### Pt (fcc): share of Pt replaced by Au needed for a given mean nearest-neighbour distance

Looking for the share of Pt replaced by Au that gives Pt (fcc) a mean nearest-neighbour distance of 2.8884 Å (within 0.0070 Å). Using PBEsol in GPAW. The available settings are 0, 25, 50, 75 and 100 %. Nothing in between can be run.

First calculation at 75 % gives 2.8692 Å. Under the target. A second setting is needed, 50 %. Result is 2.8171 Å. Direction was wrong. Other side, 100 %, gives 2.9020 Å. Target 2.8884 Å sits between 75 % and 100 %. No available setting in between. Neither result is within the tolerance. Closest: 100 %, 2.9020 Å. Straight-line estimate for the target: about 90 %.